Here the pressure serves as the setting to be tuned. The goal is a volume per atom of 13.41 Å³ for SrSnO3 (cubic perovskite), within 0.04 Å³, as calculated with MACE-MPA-0 in MACE. The search is restricted to 0, 2.5, 5 and 10 GPa, since runs are possible at these settings alone.

A first calculation is made at 0 GPa. It yields 13.88 Å³. The last result was too high. The correction follows from the fact that pressure lowers the volume per atom. The next run was made at 2.5 GPa. This gave 13.64 Å³. A linear estimate from the last two results points to about 4.9 GPa. The run at 5 GPa, the closest available setting, gives 13.43 Å³. The target was 13.41 Å³, and this result lies within the tolerance. The search therefore ends.